For MgGeAs2 (I-42d), the question is which pressure gives a band gap of 0.814 eV within 0.010 eV. It is answered with PBEsol calculations, run in the unnamed plane-wave code. Calculations can be run only at the settings 0, 1.5, 3 and 4.5 GPa, so the answer has to be taken from among these values.

At 0 GPa, the first run yields 0.684 eV. The search began at the edge of the available settings, where the result came out too low. This leaves one direction open, and the run with 3 GPa gives 0.939 eV. The last two results, joined by a straight line, reach the target at about 1.5 GPa. A run at 1.5 GPa, the nearest setting, gives 0.818 eV. The target, 0.814 eV, is reached within the tolerance, so the search ends.

Below, the same runs are summarized in a single table, ordered as they were carried out.

```
pressure (GPa),band gap (eV)
0,0.684
3,0.939
1.5,0.818
```